Determination of the biaxial strain in the (10-10) plane at which Mg4SiGeO8 (P3m1) attains a specified volume per atom

The aim is to find the biaxial strain in the (10-10) plane at which Mg4SiGeO8 (P3m1) has a volume per atom of 11.28 Å³, to within 0.02 Å³. Calculations were performed with SevenNet-l3i5 using SevenNet. Calculations are available only at the following settings: 0, +0.75, +1.5 and +2.25 %.

The first run, at 0 %, gives 11.09 Å³. As stretching a crystal usually gives it more volume, and the value obtained so far was too low, the search continued with +0.75 %. The result was 11.19 Å³. From the last two points, a linear estimate puts the target at roughly +1.43 %. The nearest setting is +1.5 %, where the result is 11.29 Å³. This is within the tolerance, and the search ends here.